At which strain along [010] under uniaxial stress does the transverse strain of FeNi (C2/m) come to 0.323 %, within 0.070 %? This is answered with calculations using PET-OMat-S in UPET 0.3.1. The choice is limited to -3, -1.5, +1.5 and +3 %, because runs were possible only at these settings.

We start at -3 %, which gives 0.627 %. Up to this point the value was too high. It is known that a crystal that is stretched in one direction usually shrinks across it, so the search moved to +1.5 % and obtained -0.386 %.

A linear estimate based on the last two runs points to about -1.6 %. We therefore run at -1.5 %, the closest available setting, and obtain 0.345 %. This is within the tolerance, so the search ended after three runs.